The question is at which biaxial strain in the (001) plane the volume per atom of WMoO6 (Fm-3m) reaches 13.4 Å³, within 0.1 Å³. We answer it with PET-OMAD-S calculations in UPET 0.3.1. Only -2.4, -1.2, 0, +1.2 and +2.4 % are possible settings for a run here.

Run one, at 0 %: 13.7 Å³. So far the result is too high. The physics helps here: stretching a crystal usually gives it more volume. Following that, we run −1.2 % and obtain 13.4 Å³. The result matches 13.4 Å³ within the tolerance, which ends the search after two runs.